# Matching a target minimum direct gap within a set of crystals that contain lead

Using revTPSS in VASP 6.6.1, we look for a crystal with a minimum direct gap of 1.9 eV, within 0.1 eV, among 11 crystals that contain lead. The candidates are calculated one by one. All calculations start from structures relaxed beforehand with rev-vdW-DF2.

For every candidate, the mean atomic mass is known in advance. Here are the values:

```
candidate,mean atomic mass (u)
SnPbTeSe (R3m),133
Pb2SeS (P4/mmm),131
MgPb3O4 (P4mm),89
MgPbO2 (P4mm),66
Pb2SeS (Amm2),131
Pb2SeS (R-3m),131
Pb8Te2Se3S3 (Pm),140
BaPbO2 (Pma2),94
CaPbCl4 (P4/nmm),65
SnPb4Te4S (R3m),149
GePb3O4 (Cm),95
```

We pick candidates with one trend in mind. In earlier results for crystals that contain lead, a higher mean atomic mass mostly came with a smaller minimum direct gap. The first candidate is BaPbO2, and its minimum direct gap comes out as 1.7 eV. The result is below the target. We therefore pick a crystal with a lower mean atomic mass, MgPb3O4 (89 u), and get 2.0 eV. This is within the tolerance, so this crystal is the one we were looking for.